We search 14 films with (100) faces for an ionisation energy of 9.0 eV, allowing 0.2 eV. The ionisation energy of each candidate is computed separately with HSEsol in VASP. Before these calculations, all structures were relaxed with a different method, PBEsol. The table lists the band gap for each candidate, taken from earlier calculations.

| candidate | crystal structure | film | band gap (eV) |
|---|---|---|---|
| Li3ICl2(100) | I4/mmm | 11.6 Å | 4.16 |
| Pb4TeSe3(100) | C2/m | 21.4 Å | 0.93 |
| TiO2(100) | Pbcn | 4.5 Å | 4.65 |
| LaNbSi2O8(100) | I-4m2 | 10.3 Å | 3.91 |
| MgHfTiO5(100) | C2/m | 10.0 Å | 4.17 |
| HfTiO4(100) | C2 | 7.3 Å | 4.69 |
| Si3GeSn2(100) | I-4m2 | 8.3 Å, H-capped | 1.49 |
| GaInP2(100) | Pmn2_1 | 8.0 Å | 2.38 |
| Si5Ge(100) | Imm2 | 7.8 Å, H-capped | 1.84 |
| SiGeSn(100) | C2/m | 12.4 Å, H-capped | 1.05 |
| ZrTiO4(100) | I-4m2 | 7.8 Å | 4.57 |
| ZnHg2Te2Se(100) | Imm2 | 6.6 Å | 1.47 |
| NaZnP(100) | P4/nmm | 8.0 Å | 1.38 |
| Pb2SeS(100) | Pmn2_1 | 8.6 Å | 1.54 |

The choice is guided by earlier results for films with (100) faces: where the band gap is larger, the ionisation energy is mostly higher as well.

Starting with Li3ICl2(100), we obtain 5.8 eV.

Since the value is below the target, we turn to HfTiO4(100), with a larger band gap of 4.69 eV. It returns 8.8 eV.

The result is close enough to 9.0 eV, and this crystal completes the search.